Search over the pressure for La2Y2Si3 (P-6m2), target lattice parameter c 11.22 Å, tolerance 0.03 Å. Method PBE, program CP2K 2026.2. The calculations can be done at 0, 1.5, 3 and 4.5 GPa and at no other settings.

The first calculation, at 0 GPa, yields 11.30 Å. So far the value is too high. The next run uses 3 GPa, chosen because pressure usually shortens the lattice parameters. It gives 11.04 Å. From a linear estimate through the last two points, the target lies at about 0.9 GPa. The nearest setting available is 1.5 GPa, which gives 11.16 Å. Between 0 GPa and 1.5 GPa there is no further setting, and the target 11.22 Å lies between their results without either being within tolerance. Nearest result: 11.16 Å, from 1.5 GPa. Estimated crossing by straight line: about 0.9 GPa.